For TiPtGe (half-Heusler), I look for the strain along [111] under uniaxial stress that brings the phonon-limited hole mobility at 300 K along the stress to 89.14 cm²/(V s), with a tolerance of 6.00 cm²/(V s). Each run is an r2SCAN calculation in VASP. The mobility also draws on other calculations: HSE06 bands from VASP, and GGA electron–phonon couplings from Quantum ESPRESSO. For this question, I am limited to -1, 0, +1 and +2 %.

At +1 % the calculation gives 57.22 cm²/(V s).

The value so far is too low, but I do not yet know which way to go. A second run at +2 % gives 55.23 cm²/(V s).

The direction was wrong. On the other side, at 0 %, the value is 85.84 cm²/(V s).

The result is close enough to the target, so I end the search after three runs.